On the share of As replaced by P required for a given formation energy of CoNiAs2 (Pmma)

Which share of As replaced by P brings the formation energy of CoNiAs2 (Pmma) to -0.4226 eV/atom, within 0.0100 eV/atom? Calculations with PBEsol in VASP 6.6.1 can answer this. It should be said that the calculations are restricted to 0, 25, 50, 75 and 100 %.

At 0 %, the calculation gives -0.3302 eV/atom. With the first run at the end of the available range giving a value that is too high, all remaining settings lie on one side of it. Of these, 25 % is tried next and gives -0.3735 eV/atom. Linearly, the target would be reached at about 53 %. The nearest setting available is 50 %, and it yields -0.4212 eV/atom. The result is within the tolerance, which ends the search after three runs.